### Search over share of Lu replaced by Sc for a target mean nearest-neighbour distance in Lu8Te (P-62m)

We asked at which share of Lu replaced by Sc the mean nearest-neighbour distance of Lu8Te (P-62m) reaches 3.11 Å, to within 0.01 Å, and answered this with PBE calculations in the unnamed code. The setting can take only the values 0, 37.5, 62.5, 87.5 and 100 %, and no other values were available for the calculations.

A first run at 37.5 % gives 3.17 Å.

The result is too high, but with only one point the direction of change is unknown. A second run at 87.5 % gives 3.07 Å.

The linear estimate based on the last two runs is about 68 %. At 62.5 %, the nearest setting available, the result is 3.12 Å.

The result falls within the tolerance, which completes the search after three runs.